At which thickness of a film with (11-20) faces does the band gap of Mg4TeSeS2 (P3m1) reach 2.287 eV, within 0.040 eV? This question is answered by calculations with PBEsol in VASP 6.6.1. Only the settings 4.2, 6.3, 8.4 and 10.5 Å can be used in the calculations.

The first run, at 6.3 Å, gives 2.568 eV. This lies above the target. A second run at 4.2 Å is needed to establish the direction, and it gives 3.063 eV.

The value moved away from the target. The search therefore turns to 8.4 Å, on the other side, which gives 2.452 eV. Since the previous step did not go far enough, the search continues at 10.5 Å, with the result 2.264 eV. The result falls within the tolerance, and the search stops after four runs.